Target: a volume per atom of 19.7 Å³ ± 0.1 Å³ for ZrHf2TiS8 (P2/m). Setting varied: biaxial strain in the (001) plane. Method: PBE+D3(BJ), run in VASP. Runs are possible only at the following settings: -3, -2, -1 and 0 %.

Starting at −1 %, the result is 20.4 Å³. The result so far is too high. As stretching a crystal usually gives it more volume, the search moves to −3 %, which yields 19.7 Å³. The result is close enough to 19.7 Å³, and the search is complete after two runs.